The target is an effective hole mass of 2.96 mₑ, within 0.10 mₑ. There are 12 single layers to choose from. Candidates are calculated one by one, using r2SCAN+D3(BJ) in the unnamed code. Earlier calculations give the band gap of each candidate. The table lists them.

```
candidate,band gap (eV)
Zr2HfSe6,0.883
Al2Se5,1.819
ZrHf2Se4S2,1.083
Sn4Se5S3,1.171
ZrHf2Te2S4,0.828
Cu2SO4,2.412
Ga2TeSe,1.745
NbReMoS6,1.219
GaInTeSe,2.127
As2Te2S,1.126
InTe,1.953
Ge3As2P,1.898
```

Among single layers, a larger band gap mostly goes with a larger effective hole mass. Earlier results show this. We use it to pick the next candidate.

First comes Zr2HfSe6. Its result is 0.20 mₑ. Too low. The next candidate needs a larger band gap. That is GaInTeSe, at 2.127 eV. Its result is 2.97 mₑ. This is the crystal we were looking for.